**Matching a wanted maximum zone-centre phonon frequency without LO shift within crystals of space group R-3c**

We search 12 crystals of space group R-3c for a maximum zone-centre phonon frequency without LO shift of 317 cm⁻¹, within 20 cm⁻¹, running PBEsol in VASP 6.6.1 on a single candidate at each step. For each candidate, earlier calculations supply the volume per atom, shown in the table that follows.

| candidate | volume per atom (Å³) |
|---|---|
| GaF3 | 11.7 |
| SrCO3 | 14.3 |
| CdSeO3 | 14.3 |
| In2Se3 | 25.5 |
| LiAsO3 | 11.0 |
| YScO3 | 12.3 |
| LiBiO3 | 12.0 |
| La2O3 | 17.1 |
| LaGaO3 | 11.7 |
| LaAlSe3 | 23.3 |
| SrSnO3 | 13.3 |
| AlBiO3 | 10.7 |

Earlier results for crystals of space group R-3c show that those with a larger volume per atom mostly have a lower maximum zone-centre phonon frequency without LO shift. This guides the choice of the next candidate. A calculation on LiAsO3 opens the search and returns 881 cm⁻¹. Since the value is too high, the next choice is La2O3, with a larger volume per atom of 17.1 Å³. The calculation returns 509 cm⁻¹. Too high, so we turn to LaAlSe3, whose volume per atom of 23.3 Å³ is larger. It gives 310 cm⁻¹. That identifies the crystal in question, which ends the search after three runs.